We're looking through 11 crystals that contain palladium for a bulk modulus of 179.7 GPa, with a tolerance of 4.0 GPa. The bulk modulus of each candidate is calculated with SevenNet-l3i5 in SevenNet 0.13.0 as we go.

The table below lists the volume per atom of each candidate, known from earlier calculations.

```
candidate,structure,volume per atom (Å³)
Pd3PtGe2Sn2,Pm,18.4
Zr3Al3Ag2Pd,P-62m,18.6
CoPdSi,P6_3/mmc,12.4
Ti3CoPd2Ge3,Amm2,15.1
VNi2Pd3SiGe2,Pm,13.9
PdPt3,Cu3Au type,15.6
MnFe2Co5Pd4,Pmm2,12.9
Pd3PtGe4,Pm,16.8
Fe5Pd,P-6m2,11.8
MnFeCo2Ni2Pd2,Pmmm,12.4
ThPdSn,half-Heusler,26.3
```

Because earlier results for crystals that contain palladium show a larger volume per atom mostly paired with a lower bulk modulus, the volume per atom guides which candidate to try.

Our first calculation is for Zr3Al3Ag2Pd, which comes to 116.2 GPa.

The result lies below the target. The next candidate therefore has a smaller volume per atom, namely CoPdSi at 12.4 Å³, and gives 218.4 GPa.

From a straight line through the last two results, we'd want a volume per atom around 14.7 Å³. That points to Ti3CoPd2Ge3 (15.1 Å³), with a result of 152.9 GPa.

A linear estimate from the last two results suggests a volume per atom of roughly 14.0 Å³. The nearest remaining candidate is VNi2Pd3SiGe2, with 13.9 Å³, and it gives 175.2 GPa.

If the change between the last two results were linear, the target would sit at a volume per atom of about 13.7 Å³. Among those left, MnFe2Co5Pd4 is closest at 12.9 Å³. It gives 179.3 GPa.

That matches 179.7 GPa, so the search ends here after five runs.